Target: a band gap of 0.530 eV, within 0.030 eV, among 10 crystals of space group P3m1 that contain selenium. Each candidate is calculated separately with PBE in FLEUR MaX-R8.1.

The candidates, with their mean atomic mass, which is known already:

| candidate | mean atomic mass (u) |
|---|---|
| Pd2Pt2Te2SeS | 121.2 |
| Ni2Pd2Te2SeS | 87.1 |
| MgCd2SeS2 | 65.4 |
| CdSnSe2 | 97.3 |
| Zn3Te2Se | 88.4 |
| Hg2SeS | 128.1 |
| Mn2Cd2Te3Se | 99.6 |
| CdPbSeS | 107.7 |
| Sr3SiSe | 74.0 |
| Hg2TeSe | 151.9 |

Guide for the choice: in earlier results for crystals of space group P3m1 that contain selenium, those with a higher mean atomic mass mostly have a smaller band gap. I started with Hg2TeSe, which gives a band gap of 0.000 eV. Too low. Going to a lower mean atomic mass, I picked Pd2Pt2Te2SeS (121.2 u), which gives 0.000 eV. That's too low, so next is a crystal with a lower mean atomic mass: Ni2Pd2Te2SeS, at 87.1 u. It gives 0.000 eV. The result is below the target, so the next candidate should have a lower mean atomic mass. MgCd2SeS2 has 65.4 u and comes out at 1.039 eV. The last two results, joined by a straight line, point to a mean atomic mass of about 76.0 u. Among the candidates left, Sr3SiSe is nearest, with 74.0 u, and gives 0.511 eV. That is the one. Finished after five runs.